### Searching crystals of space group I4/mmm for a desired volume per atom

The question here is which of 13 crystals of space group I4/mmm has a volume per atom of 12.84 Å³ to within 0.90 Å³. We calculate the volume per atom candidate by candidate with PBE, using the unnamed code. We start from the mean atomic mass, known in advance for all candidates:

```
candidate  mean atomic mass (u)
YAl3N4                       28
PbF2                         82
In2RuW2                     140
AgBr3                        87
NaB12                        12
RbBr                         83
Ga3Mo                        76
HfB4                         44
Ti4C3                        33
Hf2N                        124
Pd2Bi                       141
Ca3O                         34
In2TeH2                      72
```

In earlier results for crystals of space group I4/mmm, candidates with a higher mean atomic mass mostly also had a larger volume per atom, so we let the mean atomic mass steer the search. The search starts with In2RuW2, which gives 19.78 Å³. Being above the target, this calls for a candidate with a lower mean atomic mass. Hf2N, at 124 u, gives 15.01 Å³. The result exceeds the target, which points to a lower mean atomic mass. We therefore take AgBr3 (87 u) and obtain 33.85 Å³. The result for AgBr3 moved away from the target, against the rule of thumb, so the mean atomic mass is not all that matters here. We continue the search. To bring the result down, we pick a crystal with a lower mean atomic mass, namely NaB12 (12 u), and obtain 9.14 Å³. Drawing a straight line through the last two points, we expect the target at a mean atomic mass of roughly 23 u. YAl3N4, at 28 u, is the nearest of those remaining and gives 10.46 Å³. From a linear estimate based on the last two results, the target corresponds to a mean atomic mass near 57 u. The closest remaining candidate is HfB4 (44 u), which yields 13.17 Å³. This meets the target of 12.84 Å³ within the tolerance, so the search ends with this crystal.